### A screen of crystals of space group P-1 by Debye temperature

Our aim was to find a candidate among 11 crystals of space group P-1 with a Debye temperature within 20.00 K of 328.74 K. The calculations were done one crystal at a time in MACE 0.3.16 with MACE-MPA-0.

Earlier calculations give us the volume per atom of each candidate, listed in the following table.

| candidate | volume per atom (Å³) |
|---|---|
| Hf2TiNbO8 | 12.18 |
| ZnAgP2HO7 | 12.05 |
| Pb8Te6SeS | 33.67 |
| YSc8InN10 | 11.95 |
| HfSi2GeO8 | 9.44 |
| ZrSi2GeO8 | 9.58 |
| TiSi2GeO8 | 9.03 |
| Y2Sc4As3Te3 | 24.38 |
| Ca3CdC4O12 | 12.75 |
| BaSrCu2O4 | 15.93 |
| ZrTiSiSnO8 | 11.05 |

Previous results for crystals of space group P-1 suggest that the volume per atom and the Debye temperature tend to move in opposite directions: a larger volume per atom mostly means a lower Debye temperature. We let this guide our choice.

For ZrSi2GeO8, our first candidate, we get a Debye temperature of 804.67 K. This is too high, so next we tried a crystal with a larger volume per atom: Y2Sc4As3Te3, whose volume per atom is 24.38 Å³. It gives 319.94 K. This crystal fits the target of 328.74 K, and the search ends after two runs.